One candidate at a time, optB88-vdW calculations in CP2K 2026.2 give the minimum direct gap of 13 crystals that contain gallium, until one reaches 0.601 eV within 0.100 eV. A prior relaxation with PBE provided the crystal structures for these calculations.

The mean atomic mass of each candidate is already known and is listed below.

| candidate | mean atomic mass (u) |
|---|---|
| VGaC2 (P6_3mc) | 36.17 |
| ScAlGaInS6 (R3) | 44.88 |
| AlGaIn2N4 (Pmm2) | 47.80 |
| Sc2AlGaN4 (Pmm2) | 30.33 |
| Sc2Ga2InN5 (R-3m) | 41.42 |
| YScGaN3 (C2/c) | 40.93 |
| GaInP2 (Pmn2_1) | 61.62 |
| K3GaP2 (C2/c) | 41.49 |
| YSc2Ga2N5 (R-3m) | 38.83 |
| Al2GaBN4 (Pm) | 23.82 |
| ScGaO3 (Pnma) | 32.54 |
| Al4GaSbAs4 (R3m) | 59.91 |
| Al3Ga3As5N (Pmm2) | 56.56 |

Earlier results for crystals that contain gallium show that those with a higher mean atomic mass mostly have a smaller minimum direct gap. The search uses this to choose the next candidate.

The first run, for Al4GaSbAs4, yields a minimum direct gap of 0.162 eV.

With the value too low, Al3Ga3As5N follows, with a lower mean atomic mass of 56.56 u. It yields 0.534 eV.

The value meets the target 0.601 eV within the tolerance, so this crystal is the result of the search.